Using GPAW with PBE, we calculate the maximum gap near the Fermi level of 10 point defects in crystals that contain boron one at a time, until one reaches 3.72 eV within 0.06 eV. For reference, we list the distance to the site's neighbours of each candidate. These values come from earlier calculations.

| candidate | crystal structure | defect | mean distance to neighbours (Å) |
|---|---|---|---|
| GaBAs2 | P-4m2 | 10% Si | 2.383 |
| AlGaBAs3 | C222_1 | Si-doped, cell of 24 atoms | 2.388 |
| BN | I-4m2 | 6.25% Si, −2% biaxial strain in the (001) plane | 1.698 |
| AlBAs2 | P-4m2 | 25% Si | 2.407 |
| Ga3BAs4 | P-43m | S-doped, cell of 32 atoms | 2.087 |
| BP | I-4m2 | Si-doped, +1.6% biaxial strain in the (001) plane, cell of 32 atoms | 2.037 |
| Al2BAs3 | P3m1 | Se-doped, cell of 24 atoms | 2.182 |
| Ag3BO3 | R-3c | Hg-doped, cell of 28 atoms | 2.450 |
| B6As | R-3m | Ge-doped, cell of 28 atoms | 2.121 |
| B6P | R-3m | S-doped, cell of 28 atoms | 1.888 |

To choose among the candidates, we use a trend seen in earlier results for point defects in crystals that contain boron: those with a larger distance to the site's neighbours mostly show a smaller maximum gap near the Fermi level.

For Hg-doped Ag3BO3, the first crystal we calculate, the maximum gap near the Fermi level is 0.78 eV.

Since the value is too low, the next candidate should have a smaller distance to the site's neighbours. We take BN with 6.25% Si, with 1.698 Å, which gives 3.69 eV.

The result lies within the tolerance, which makes this the crystal sought. No further candidates need to be checked.